Here's a search through 9 crystals with the rock-salt structure for a minimum direct gap of 10.970 eV (tolerance 0.200 eV). Each minimum direct gap is a PBE0 calculation in VASP, done one candidate at a time. The atomic positions and cells were relaxed with PBE first, and the calculations here were run on those structures. These are the candidates, along with their mean atomic mass, which is already known:

| candidate | mean atomic mass (u) |
|---|---|
| YN | 51.46 |
| BaTe | 132.47 |
| BaS | 84.70 |
| BeO | 12.51 |
| BaSe | 108.15 |
| ScN | 29.48 |
| MgO | 20.15 |
| CaS | 36.07 |
| BaO | 76.66 |

Looking at earlier results for crystals with the rock-salt structure, those with a higher mean atomic mass tend to have a smaller minimum direct gap. I used that to pick candidates. I started with CaS, which gives 5.063 eV. That's too low, so next is a crystal with a lower mean atomic mass: BeO, at 12.51 u. It gives 11.078 eV. This crystal fits 10.970 eV, which means the search is over after two runs.